For K2HBrO (P2_1/m), we look for the biaxial strain in the (010) plane that brings the density to 2.61 g/cm³, within 0.01 g/cm³. The runs are done with vdW-DF-cx in SIESTA. Runs can only be done at -1.6, -0.8, 0, +0.8 and +1.6 %. Nothing in between is available.

Starting at 0 %, the calculation returns 2.55 g/cm³. So far the result is too low. It is known that stretching a crystal usually lowers its density. This points to -1.6 % as the next setting, and it gives 2.61 g/cm³. This meets the tolerance, which ends the search after two runs.